Matching a target Debye temperature within crystals that contain zirconium

Among 13 crystals that contain zirconium, I look for one whose Debye temperature is 348.10 K within 20.00 K. Each candidate gets its own PET-OMAD-S calculation in UPET 0.3.1. Below, each candidate is listed with its mean atomic mass, which I already have.

| candidate | structure | mean atomic mass (u) |
|---|---|---|
| Zr3TiC4 | Pm-3m | 46.2 |
| Zr8Te3SeN8 | Imm2 | 65.2 |
| Zr6C5 | C2/m | 55.2 |
| ZrPt | Cmcm | 143.2 |
| ZrHfTi2S8 | C2/m | 51.8 |
| ZrSnN2 | Ima2 | 59.5 |
| ZrTi3Ni4Sn4 | P-43m | 78.7 |
| ZrTi3C4 | Pm-3m | 35.4 |
| ZrSi | Pnma | 59.7 |
| ZrHf5N6 | C2/m | 89.0 |
| Zr3Nb2Al3 | P6_3/mcm | 67.6 |
| Zr3CN2 | P-3m1 | 52.3 |
| Zr2TiOs3 | P-3m1 | 133.5 |

For crystals that contain zirconium, earlier results link a higher mean atomic mass to a lower value of Debye temperature in most cases. I pick candidates with this in mind.

The search begins with Zr8Te3SeN8. Its Debye temperature is 419.74 K.

That is too high, so I take a crystal with a higher mean atomic mass next: ZrTi3Ni4Sn4, whose mean atomic mass is 78.7 u. It gives 387.85 K.

The straight line through the last two results crosses the target at a mean atomic mass near 95.5 u. The nearest candidate still open is ZrHf5N6, with 89.0 u, and its result is 505.12 K.

The rule of thumb fails for ZrHf5N6: its result is further from the target. So the mean atomic mass does not settle it, and I keep searching. To bring the value down, the next choice has a higher mean atomic mass: Zr2TiOs3, at 133.5 u, giving 349.38 K.

With this crystal the search is complete after four runs.